I looked for one of 12 crystals of two elements with a band gap of 3.20 eV within 0.10 eV, calculating the candidates one by one with HSE06 in the unnamed code.

For guidance, the table below gives the known mean atomic mass of each candidate.

| candidate | mean atomic mass (u) |
|---|---|
| GeTe (R3m) | 100.1 |
| PbSe (zinc blende) | 143.1 |
| SnS (zinc blende) | 75.4 |
| MgTe (Fm-3m) | 76.0 |
| Na2S (antifluorite) | 26.0 |
| ZrCl2 (R3m) | 54.0 |
| CuAu (P4/mmm) | 130.3 |
| SnO (P4/nmm) | 67.4 |
| Li2Te (antifluorite) | 47.2 |
| BaTe (zinc blende) | 132.5 |
| K2S (antifluorite) | 36.8 |
| Rb2S (antifluorite) | 67.7 |

Among crystals of two elements, a higher mean atomic mass usually goes with a smaller band gap, at least in earlier results. That steered which candidates I picked. First up was Na2S, at 3.51 eV. That is too high, so the next candidate had a higher mean atomic mass: Li2Te, at 47.2 u. It gave 3.20 eV. This crystal fits the target, so no further candidates needed checking.